## A target maximum gap near the Fermi level among point defects in crystals that contain sulfur

This search runs through 8 point defects in crystals that contain sulfur, one calculation at a time, until one has a maximum gap near the Fermi level of 0.972 eV, within 0.030 eV. All calculations use r2SCAN+D3(BJ) in the unnamed code. Earlier calculations already provide the distance to the site's neighbours of each candidate, as listed below.

| candidate | crystal structure | defect | mean distance to neighbours (Å) |
|---|---|---|---|
| Zr2Sn2SeS7 | P3m1 | 14.3% Br | 2.7871 |
| Sb2AsS2 | C2/m | Pb-doped, cell of 30 atoms | 2.8750 |
| WS2 | P6_3/mmc | Lu-doped, cell of 24 atoms | 2.5332 |
| Bi2Te2S | R-3m | Se-doped, cell of 35 atoms | 2.8533 |
| Sb2S3 | Pnma | Se-doped, cell of 40 atoms | 2.7375 |
| Ga8Se5S3 | P3m1 | Zn-doped, cell of 48 atoms | 2.3709 |
| HfS2 | CdI2 type | 12.5% Ge | 2.7584 |
| MoS2 | P6_3/mmc | Se-doped, cell of 24 atoms | 2.5174 |

Previous results for point defects in crystals that contain sulfur point to a pattern. Those with a larger distance to the site's neighbours tend to have a smaller maximum gap near the Fermi level, and this pattern steers the search.

1. Starting with Pb-doped Sb2AsS2, we find a maximum gap near the Fermi level of 0.238 eV.
2. Since the value falls short, the search moves to Lu-doped WS2, whose distance to the site's neighbours of 2.5332 Å is smaller. It gives 0.345 eV.
3. The result is below the target. Turning to a crystal with a smaller distance to the site's neighbours, we pick Zn-doped Ga8Se5S3 (2.3709 Å) and get 0.972 eV.

That result lies within the tolerance, which makes this crystal the one being sought. The search ends after three runs.